To identify which of 12 crystals that contain aluminium has a shear modulus of 94.20 GPa within 3.00 GPa, we compute the shear modulus of individual candidates sequentially with LDA in GPAW. Earlier calculations provide the formation energy for every candidate, as summarised in the following table.

```
candidate      structure  formation energy (eV/atom)
Al2GaSbAs2         I-4m2                     -0.2830
Al2PN               P3m1                     -0.8065
LiAlSn      half-Heusler                     -0.2337
Al2CuIr           P4/mmm                     -0.5609
HfAlCu2          Heusler                     -0.3659
AlGa2P2N           I-4m2                     -0.3799
ScAlO3               R32                     -3.5899
Al2CdSe4             I-4                     -0.7798
AlGaInAs3           P3m1                     -0.3109
Al3Rh              P-6m2                     -0.3869
AlAuO2              R-3m                     -2.1576
AlInO3               R32                     -2.5623
```

Among crystals that contain aluminium, previous calculations indicate that a higher formation energy generally accompanies a lower shear modulus, and the selection is made accordingly.

For the first candidate, Al2GaSbAs2, the calculation yields 37.28 GPa. The value lies below the target. The next candidate, AlInO3, has a lower formation energy of -2.5623 eV/atom and gives 95.76 GPa. Its result meets the target of 94.20 GPa, so this is the crystal that was looked for.